**Matching a required mean nearest-neighbour distance within crystals that contain tin**

The task is to find which of 15 crystals that contain tin has a mean nearest-neighbour distance of 2.618 Å, within 0.030 Å. We calculate the mean nearest-neighbour distance one candidate at a time with PBE+D3(BJ) in VASP. The table below lists the known mean atomic mass of each candidate.

| candidate | structure | mean atomic mass (u) |
|---|---|---|
| SnC | P6_3/mmc | 65 |
| MgSn5O6 | P4mm | 59 |
| CdCu2SnO4 | C2 | 53 |
| Si6GeSn5 | Cm | 70 |
| SnSeS | Cm | 77 |
| TiSnSe4 | P-3m1 | 80 |
| Al4SnC2 | R3m | 36 |
| HfSnTe2S2 | P2/m | 103 |
| WSn3S8 | Imm2 | 66 |
| ReSnSe4 | P-6m2 | 103 |
| TiSn3Se8 | P-3m1 | 86 |
| TiNbSnS6 | Cm | 50 |
| VSnSe2S2 | C2/m | 65 |
| HfSn3S8 | C2/m | 66 |
| Hf2SnTe6 | P-3m1 | 138 |

Earlier results show a trend within crystals that contain tin. A higher mean atomic mass mostly comes with a larger mean nearest-neighbour distance, which points to the next candidate.

We start with SnC, which gives 2.066 Å. That is too low, so the next candidate has a higher mean atomic mass: ReSnSe4, at 103 u. It gives 2.635 Å. The result lies within the tolerance, so this is the crystal we look for, found after two runs.